## Selection by minimum direct gap among sheets that contain zirconium

Target: a minimum direct gap of 5.3 eV within 0.1 eV, among 9 sheets that contain zirconium. Each candidate is calculated in turn with r2SCAN in VASP 6.6.1. The table lists the mean nearest-neighbour distance of each candidate, as obtained in earlier calculations.

```
candidate   mean nearest-neighbour distance (Å)
ZrHfP2Cl2                                 2.563
ZrCl2                                     2.624
ZrSn2S6                                   2.572
Zr3Te2Se3S                                2.696
ZrI2                                      2.943
Zr2PtSe6                                  2.588
ZrO2                                      2.115
Zr2HfSe6                                  2.677
ZrBr2                                     2.763
```

For sheets that contain zirconium, earlier results link a larger mean nearest-neighbour distance mostly to a smaller minimum direct gap. The search uses this to choose candidates.

The search starts with ZrHfP2Cl2, whose minimum direct gap comes out as 2.4 eV. Too low. Next is ZrO2, whose mean nearest-neighbour distance is smaller at 2.115 Å, giving 5.3 eV. With the result inside the tolerance of the target, this crystal is the one sought. The search took two runs.